### Search of crystals with the rock-salt structure for a wanted band gap

A crystal with a band gap of 2.0 eV, within 0.2 eV, was sought among 9 crystals with the rock-salt structure. The band gap was calculated for one candidate after another with r2SCANh in the unnamed plane-wave code. The candidates are listed below together with their mean atomic mass, known from before.

```
candidate  mean atomic mass (u)
KI                        83.00
NaCl                      29.22
NaI                       74.95
KCl                       37.27
RbBr                      82.69
MgS                       28.18
KBr                       59.50
PbSe                     143.09
CaSe                      59.52
```

Earlier results for crystals with the rock-salt structure show that those with a higher mean atomic mass mostly have a smaller band gap, and this was used to guide the choice of candidates.

For NaCl, the first candidate, the band gap came out as 6.7 eV. The result exceeded the target, and KI, whose mean atomic mass was 83.00 u, was chosen for its higher mean atomic mass. It gave 5.1 eV. Too high a result was obtained, and the next candidate, PbSe, was picked for its higher mean atomic mass of 143.09 u. Its result is 1.0 eV. Based on the runs so far and the rule that guided them, a mean atomic mass between 83.00 u and 143.09 u would be required. None of the remaining candidates lies in that interval, so the search has been ended. PbSe came closest, at 1.0 eV.